We search 17 crystals of space group R-3m for a crystal whose transverse speed of sound is 1.60 km/s to within 0.10 km/s. Each candidate is calculated separately with PET-OMAD-S, using UPET. For all candidates, the mean atomic mass is known in advance:

| candidate | mean atomic mass (u) |
|---|---|
| ZnB12C2 | 14.6 |
| NaSbN2 | 43.2 |
| ZrTaGe2 | 104.4 |
| SnN3 | 40.2 |
| SnPbSe2 | 121.0 |
| AlNi | 42.8 |
| Zr2Ti4NbN7 | 40.3 |
| LiCoO2 | 24.5 |
| NaAg4Sb2 | 99.7 |
| NaBiS2 | 74.0 |
| YOF | 41.3 |
| Sr2BIN2 | 56.8 |
| TlSbTe2 | 145.3 |
| ZrVN2 | 42.5 |
| LiSbTe2 | 96.0 |
| MgCu3 | 53.7 |
| Sc4InN5 | 36.5 |

For crystals of space group R-3m, earlier results suggest that the transverse speed of sound is mostly lower where the mean atomic mass is higher. We use this as a guide. First, SnPbSe2 is calculated, with a result of 1.74 km/s. Since the result is above the target, the next candidate should have a higher mean atomic mass. We choose TlSbTe2 (145.3 u), which gives 1.54 km/s. This crystal meets the target within the tolerance, and no further candidates need to be checked.